### Matching a target density across crystals that contain oxygen

Which of 16 crystals that contain oxygen has a density of 5.458 g/cm³, within 0.100 g/cm³? We calculate the density one candidate at a time with rigid-ion Morse in LAMMPS.

For each candidate we already know the mean atomic mass, as listed below.

```
candidate   structure  mean atomic mass (u)
Sc2Ti2O7         C2/m                    27
ZrSi3O8           R3m                    25
BaSr2Ti3O9      P-3m1                    40
Zn2GeO4        spinel                    38
Mg3Zn2O5         Immm                    28
SnO2             Fddd                    50
CaZnSi2O6        C2/c                    26
SrCaSn2O6       Fm-3m                    46
Zr3GeO8          Immm                    40
Zn3SiO5           R3m                    34
Ba4CaO5          I4/m                    67
Mg2SnO4          Imma                    33
CaSc2TiO6        Imm2                    27
ZrTi3O8          Pmmm                    30
MgZn5O6          P3m1                    37
TiSi2O6          C2/c                    22
```

We choose candidates using a trend from earlier results for crystals that contain oxygen: where the mean atomic mass is higher, the density is mostly higher.

First comes Zn3SiO5, with a result of 4.869 g/cm³.

The value falls short, and BaSr2Ti3O9 (mean atomic mass 40 u, which is higher) comes next, giving 5.389 g/cm³.

This is the crystal we look for, and no further candidates are needed.